We search for the biaxial strain in the (001) plane that sets the mean nearest-neighbour distance of InP (zinc blende) to 2.556 Å within 0.001 Å. Each run uses PET-MAD-S 1.6 in UPET 0.3.1. Calculations are available only at -1.5, -1, -0.5 and 0 %.

At -1 %, the first calculation yields 2.549 Å. The result to date is too low. The next step follows from the fact that stretching a crystal usually moves its atoms apart. Setting 0 % gives 2.556 Å. The search is complete after two runs, as this result lies within the tolerance.